The task is to find the pressure that brings the minimum direct gap of AlF3 (R-3c) to 11.1 eV, within 0.1 eV. Each run is a calculation with HSE06 in VASP. The crystal structures were relaxed beforehand with PBEsol. The allowed settings are 0, 2.5, 5 and 10 GPa, and no others.

Step 1: run at 0 GPa. The value is 10.2 eV.

A first result below the target at the outermost setting leaves only one direction open. The search therefore turns to 5 GPa and finds 10.8 eV.

We are closer, but still short of the target. We push on to 10 GPa and get 11.1 eV.

This lies within the tolerance, so we are done.